The task is to pick from 10 crystals of two elements one whose refractive index is 2.593, to within 0.040. I run r2SCAN+D3(BJ) calculations in the unnamed code for one candidate after another. The table below shows the minimum direct gap for every candidate, taken from earlier calculations.

```
candidate        minimum direct gap (eV)
CdS (P6_3mc)                         1.6
SiO2 (C222_1)                        6.4
TiO2 (rutile)                        2.2
CaO (rock salt)                      4.6
GeN2 (Pa-3)                          3.5
CdP2 (Pna2_1)                        2.0
ZrO2 (I4_1/amd)                      4.7
BeO (P4_2/mnm)                       8.2
GeC (P3m1)                           3.6
SiO2 (rutile)                        6.6
```

Earlier results for crystals of two elements show that those with a larger minimum direct gap mostly have a lower refractive index. I use this to choose the next candidate.

For TiO2, my first candidate, I obtain 2.644. Too high. I move to a larger minimum direct gap and choose GeN2 (3.5 eV), which gives 2.573. With this I have found the crystal for the target of 2.593 after two runs.